The question is at which share of S replaced by O the volume per atom of Li2S (antifluorite) reaches 12.3 Å³, within 0.4 Å³, and optB88-vdW calculations in SIESTA are used to find it. Keep in mind that the available settings are limited to 0, 25, 50, 75 and 100 %.

Starting at 25 %, the calculation yields 13.9 Å³.

The value is above the target. With only one run there is no way to know which direction helps, so a second calculation at 75 % follows and yields 10.3 Å³.

Following a linear estimate based on the last two runs, the target lies near 47 %. The nearest available choice, 50 %, gives 12.1 Å³.

This is close enough to the target of 12.3 Å³, and the search ends after three runs.

For reference, here are all the runs described above, in the order I made them:

```
share replaced (%)	volume per atom (Å³)
25	13.9
75	10.3
50	12.1
```